### Crystals of two elements: a search by minimum direct gap

Which of 11 crystals of two elements has a minimum direct gap of 1.5 eV, within 0.2 eV? The minimum direct gap is calculated for one candidate at a time, with G0W0@PBE in ABINIT. The structures come from an earlier relaxation with PBE+D3(BJ). The candidates and their known mean atomic mass are listed here.

```
candidate    structure  mean atomic mass (u)
ZrO2         CdI2 type                 41.07
ZnCl2         P4_2/nmc                 45.43
MgCl2             Cmcm                 31.74
MgCl2         fluorite                 31.74
MoSe2         P6_3/mmc                 84.63
MgCl2        CdI2 type                 31.74
SeS2                C2                 47.70
AgI             P4/nmm                117.39
HfS2            P6_3mc                 80.87
ZnO        zinc blende                 40.69
PtS2            P6_3mc                 86.40
```

Earlier results for crystals of two elements help here. In these, the minimum direct gap is mostly smaller when the mean atomic mass is higher.

We begin with MgCl2 (Cmcm) and get 6.8 eV.

That is too high. So a crystal with a higher mean atomic mass is next: PtS2, with 86.40 u. It gives 1.6 eV.

This is the crystal we were looking for.